## Setting the volume per atom of SiGeO4 (P2) through the strain along [001] under uniaxial stress

The aim is to find the strain along [001] under uniaxial stress at which SiGeO4 (P2) has a volume per atom of 13.086 Å³, to within 0.006 Å³. Calculations use PBEsol in the unnamed code. Runs are possible only at -1.5, -1, -0.5 and 0 %.

The first run, at 0 %, gives 13.167 Å³. So far the value is too high. We know that stretching a crystal usually gives it more volume. The search therefore moves to -0.5 % and obtains 13.128 Å³. From a straight line through the last two points, the target lies at about -1.04 %. The run at -1 % gives 13.087 Å³. The target is met within the tolerance, and the search is complete.

Runs, in the order they were made:

```
strain (%)	volume per atom (Å³)
0	13.167
-0.5	13.128
-1	13.087
```